The task was to find the pressure that brought the volume per atom of Ge (Ia-3) to 21.64 Å³, within 0.09 Å³. Calculations were done with SevenNet-0 in SevenNet. Only the settings 0, 1, 2, 3 and 4 GPa were accessible to the calculations.

The search began at 0 GPa, with a result of 21.87 Å³.

2 GPa came next and gave 21.06 Å³. It was chosen because the value had been too high and pressure lowers the volume per atom.

A straight line through the last two runs reached the target at about 0.6 GPa. The nearest available setting was 1 GPa, which gave 21.44 Å³.

No setting met the tolerance. The target of 21.64 Å³ lay between the results for 0 GPa and 1 GPa, which are neighbouring settings, but neither was close enough. The closest was 1 GPa, at 21.44 Å³, and a straight line between the two results reached the target at about 0.5 GPa.